This section determines the biaxial strain in its plane at which the band gap of HfTeS (single layer) reaches 0.563 eV, within 0.010 eV, using r2SCAN calculations in GPAW 26.7.0. Calculations are available only at the settings 0, +0.75, +1.5 and +2.25 %.

Starting at 0 %, the calculation returns 0.480 eV.

The value from the first run, made at the end of the available range, is too low. The search accordingly moves to the settings that remain on one side, beginning with +0.75 %, which gives 0.560 eV.

The target of 0.563 eV is thereby met within the tolerance, and the search ends after two runs.